## Screening crystals of space group C2/m by density of states near the Fermi level

We now seek, among 9 crystals of space group C2/m, a crystal with a density of states near the Fermi level of 0.423 states/eV per atom, allowing 0.030 states/eV per atom. The density of states near the Fermi level is obtained with LDA in FLEUR for one candidate after another. What we know in advance is the mean atomic mass of each candidate, shown in the table below.

```
candidate  mean atomic mass (u)
Al5Ga2                     39.2
InNiPt2                   140.9
KYAl8                      34.4
Mg2Al5                     26.2
RbYAl8                     39.0
CsYAl8                     43.8
CdNiPt2                   140.3
Al5In2                     52.1
ZnNiPt2                   128.6
```

Earlier results for crystals of space group C2/m show that those with a higher mean atomic mass mostly have a higher density of states near the Fermi level. This guides the choice of the next candidate. Starting with CsYAl8, we find a density of states near the Fermi level of 0.258 states/eV per atom. The value falls short, so we pick Al5In2, whose mean atomic mass is higher at 52.1 u. It yields 0.397 states/eV per atom. The result meets the target of 0.423 states/eV per atom within the tolerance, and this crystal is the one sought.